This section determines, by calculation with rSCAN in VASP 6.6.1, the thickness of a film with (11-20) faces that gives BeSe (wurtzite) a minimum direct gap of 3.579 eV to within 0.007 eV. All calculations use structures relaxed beforehand with PBE. At settings other than 3.7, 7.3, 11 and 14.6 Å, no runs could be done.

Starting at 7.3 Å, one obtains 3.691 eV. This value is too high. Since a single run does not indicate in which direction to proceed, a second run is made at 3.7 Å. It gives 4.334 eV. The step was in the wrong direction. Going to the opposite side, at 14.6 Å, gives 3.565 eV. The target falls between the values obtained at 7.3 Å and at 14.6 Å. At 11 Å, an intermediate setting, the result is 3.582 eV. The result therefore agrees with the target of 3.579 eV within the tolerance, and no further run is needed.